Which of these 9 crystals of three elements has an electronic permittivity of 2.5, within 0.1? To answer that, the candidates were calculated one at a time with PBEsol in VASP. We already have the minimum direct gap of each candidate from previous calculations. They are:

| candidate | structure | minimum direct gap (eV) |
|---|---|---|
| K2HF | P4/mmm | 3.9 |
| HfPdSi | half-Heusler | 1.4 |
| Ba3SeS2 | P-3m1 | 2.1 |
| Sc2ZnO4 | spinel | 3.0 |
| HfZnO3 | R-3 | 4.2 |
| KYS2 | R-3m | 2.9 |
| Mg3Se2S | P3m1 | 2.6 |
| ZnAl2S4 | spinel | 2.4 |
| MgCN2 | I-42d | 4.3 |

A helpful pattern from earlier work on crystals of three elements is that those with a larger minimum direct gap mostly have a lower electronic permittivity. We can use that to decide which candidate to try.

I started with Ba3SeS2, which gives 5.2.

This is more than the target, which points toward a larger minimum direct gap. KYS2, with 2.9 eV, gives 5.0.

That is too high, so the next candidate should have a larger minimum direct gap: Sc2ZnO4, with a minimum direct gap of 3.0 eV. It gives 4.6.

The result is above the target. I therefore moved to a crystal with a larger minimum direct gap, namely K2HF (3.9 eV), which gives 2.4.

K2HF meets the target with 2.4, after four runs.